The target is a mean nearest-neighbour distance of 3.110 Å, within 0.060 Å. The candidates are 14 crystals of two elements. One candidate at a time is calculated with rSCAN in GPAW 26.7.0. The mean atomic mass of each candidate is already known. The table lists it.

```
candidate,mean atomic mass (u)
GeTe (R3m),100.11
Si5C (P3m1),25.41
SiGe5 (P3m1),65.21
SiC (WC type),20.05
AlN (zinc blende),20.49
ZnO (wurtzite),40.69
TaN (rock salt),97.48
MgO (wurtzite),20.15
PbBi (P4/mmm),208.09
TlI (rock salt),165.64
TiSb (NiAs type),84.81
AlP (rock salt),28.98
AlN (WC type),20.49
NbAl (WC type),59.94
```

For crystals of two elements, the mean atomic mass and the mean nearest-neighbour distance tend to rise together. A higher mean atomic mass usually means a larger mean nearest-neighbour distance. The search uses this pattern.

The search starts with ZnO. The result is 1.968 Å.

The value is too low. The search moves to a higher mean atomic mass. For TlI, with 165.64 u, the result is 3.520 Å.

The value is too high. The search moves to a lower mean atomic mass. For GeTe, with 100.11 u, the result is 2.808 Å.

The search ends without a match. The results so far and the rule that guided the search place the wanted mean atomic mass between 100.11 u and 165.64 u. No untried candidate has a mean atomic mass in that range. The closest result was that of GeTe, at 2.808 Å.